Finding the strain along [010] under uniaxial stress that gives Nb3VCN3 (Pmm2) a chosen transverse strain

The task: find the strain along [010] under uniaxial stress at which Nb3VCN3 (Pmm2) has a transverse strain of -0.25 %, to within 0.04 %. We compute with PBE in VASP 6.6.1. Runs are possible at -2, -1, +1 and +2 %, and at no other setting.

A first run at -1 % returns 0.23 %.

The current result is too high. We use the fact that a crystal that is stretched in one direction usually shrinks across it and choose +1 % as the next setting. This run gives -0.22 %.

With this run the target -0.25 % is met within the tolerance. The search is complete after two runs.